# Transverse strain of Sn (diamond) against strain along [111] under uniaxial stress, aiming for a target value

The question is at what strain along [111] under uniaxial stress the transverse strain of Sn (diamond) reaches 0.5 %, to within 0.1 %. It is answered by calculations with PET-OMat-S in UPET. Runs can only be done at -2, -1, +1 and +2 %. Nothing in between is available.

First run at +1 %: -0.2 %.

Because a crystal that is stretched in one direction usually shrinks across it, and the current value is too low, -2 % is the setting to try next. It gives 0.5 %.

That is within the tolerance of the target, so the search stops here after two runs.